I search 12 crystals that contain tantalum for a mean nearest-neighbour distance of 2.757 Å, within 0.030 Å. Each candidate gets its own MACE-MPA-0 calculation in MACE 0.3.16.

I start from the known mean atomic mass of the candidates, listed here.

| candidate | structure | mean atomic mass (u) |
|---|---|---|
| CsTaCl3 | P6_3/mmc | 84.04 |
| TaAlSiC | R3m | 62.01 |
| LaTiTaNbO8 | P2 | 49.05 |
| ZrTaAlC | P-6m2 | 77.79 |
| Ta2V2C3N | Fmm2 | 64.23 |
| TaB2 | P6/mmm | 67.52 |
| Y3Sc3Ta2O14 | C2 | 44.89 |
| TiTaAl4 | Imma | 56.12 |
| YTaSi2O8 | I-4 | 37.83 |
| ZrTa2Si6 | C222 | 69.07 |
| TiTa2VC4 | P2/m | 63.59 |
| Ta2NbVC4 | P4/mmm | 69.22 |

I let earlier results for crystals that contain tantalum guide the choice. In those, the mean nearest-neighbour distance is mostly larger where the mean atomic mass is higher.

1. My first calculation is for TaAlSiC and gives 2.230 Å.
2. Too low, so I move to a higher mean atomic mass. CsTaCl3 has 84.04 u and comes out at 2.755 Å.

That is within the tolerance, so this is the crystal the search was for.